GaN (zinc blende): solving for the shear strain between [110] and [001] that yields a given mean nearest-neighbour distance

Goal of this workflow: a mean nearest-neighbour distance of 1.944 Å (within 0.001 Å) for GaN (zinc blende), reached by adjusting the shear strain between [110] and [001]. Each run is a Tersoff calculation in LAMMPS. The set of settings that can be run is fixed to 0, +1.5, +3 and +4.5 %.

To begin, we calculate at +3 %. The result is 1.940 Å. We are below the target, but one run does not give us a slope. At 0 %, the next run gives 1.948 Å.

The last two results, joined by a straight line, point to about +1.5 %. Running at the nearest available setting, +1.5 %, gives 1.944 Å. Since the value is within the tolerance, the workflow stops at this point.